The density of ThGeSe (I4/mmm) depends on the strain along [100] under uniaxial stress. We look for the strain along [100] under uniaxial stress that gives 9.185 g/cm³, within 0.009 g/cm³. For this we run PBEsol calculations in the unnamed code. Only a fixed set of settings is available. These are -2.4, -1.2, 0, +1.2 and +2.4 %.

A first run at 0 % gives 9.095 g/cm³.

So far the result is too low. Since stretching a crystal usually lowers its density, we move to −2.4 %. The result is 9.183 g/cm³.

The value lies within the tolerance. We stop after two runs.